# Mean nearest-neighbour distance of BN (P6_3/mmc) as a function of biaxial strain in the (0001) plane

Task: find the biaxial strain in the (0001) plane at which BN (P6_3/mmc) has a mean nearest-neighbour distance of 1.452 Å (tolerance 0.002 Å). Method: vdW-DF-cx, in VASP. Runs can be made only at -3, -2, -1 and 0 %.

The first run is at -3 % and gives 1.408 Å.
The value so far is too low. Since stretching a crystal usually moves its atoms apart, the next setting is -1 %, on the side this indicates. It gives 1.437 Å.
Estimate (straight line, last two runs): 0.0 %. Available setting closest to it: 0 %, with 1.452 Å.
That meets the target of 1.452 Å within the tolerance, so no further run is needed.

Summary of runs in the sequence carried out:

```
strain (%)  mean nearest-neighbour distance (Å)
-3                                        1.408
-1                                        1.437
0                                         1.452
```